### Selection of a crystal with a specified electron affinity from single layers

Among 9 single layers, one with an electron affinity of 3.912 eV, within 0.050 eV, was sought. The electron affinity was calculated for one candidate at a time with Quantum ESPRESSO 7.5 at the PBEsol level.

From earlier calculations, the following values of band gap are available for the candidates.

\begin{tabular}{lr}
\hline
candidate & band gap (eV) \\
\hline
CoPS4 & 0.81 \\
MgHgCl4 & 2.77 \\
SnCl2 & 2.22 \\
W2MoO6 & 1.22 \\
PdPtTe2S2 & 1.09 \\
WMo3S8 & 1.79 \\
Zr3Se4S2 & 0.52 \\
CaCdCl4 & 4.11 \\
SrBi2Te4 & 1.17 \\
\hline
\end{tabular}

Earlier results for single layers show that those with a larger band gap mostly have a smaller electron affinity. This is used to guide the choice of candidates.

1. A first calculation for Zr3Se4S2 gave 5.249 eV.
2. The value exceeds the target. Accordingly, MgHgCl4, whose band gap is larger at 2.77 eV, was calculated next and yielded 4.748 eV.
3. Since the last result was too high, a candidate with a larger band gap was taken. For CaCdCl4 (4.11 eV), 3.885 eV was obtained.

This crystal is therefore the one that was sought, and the search is ended.